**Identifying a crystal with a set ionisation energy among films with (10-10) faces**

One at a time, 14 films with (10-10) faces are calculated with PBE in VASP until one gives an ionisation energy of 4.412 eV within 0.060 eV. Prior to these calculations, the geometries were relaxed using PBEsol.

From earlier calculations, the band gap of every candidate is already known and is given in the following table.

```
candidate         crystal structure                     film  band gap (eV)
Al6SeC3S2(10-10)               P31m                   15.5 Å            1.5
Pb3Te2Se(10-10)               P-3m1                   15.5 Å            0.6
GaIn3N4(10-10)                    –  12 Å, Ga at the surface            0.4
AlInO3(10-10)              P6_3/mmc                   11.3 Å            1.4
InN(10-10)                        –  12 Å, In at the surface            0.2
PtTe2(10-10)              CdI2 type                    3.5 Å            0.4
CdSe(10-10)                wurtzite                    7.5 Å            1.4
SiO2(10-10)                  P3_121                   10.0 Å            3.9
ZnO(10-10)                 wurtzite                   11.2 Å            0.9
CdS(10-10)                 wurtzite                   10.7 Å            1.5
ScIn3N4(10-10)                    –  12 Å, Sc at the surface            0.7
SiGe(10-10)                wurtzite         10.2 Å, H-capped            0.8
AlIn3N4(10-10)                    –  12 Å, Al at the surface            0.5
Ti2InN3(10-10)                P-3m1                    5.3 Å            0.9
```

Earlier results for films with (10-10) faces indicate that those with a larger band gap mostly have a higher ionisation energy, which is used to guide the search. The first candidate, ScIn3N4(10-10), gives an ionisation energy of 3.596 eV. A larger band gap is needed, and CdS(10-10) (1.5 eV) is calculated next, returning 5.892 eV. Next is SiGe(10-10), whose band gap of 0.8 eV is smaller. Its result is 4.417 eV. With a result of 4.417 eV, SiGe(10-10) reaches the target of 4.412 eV in three runs.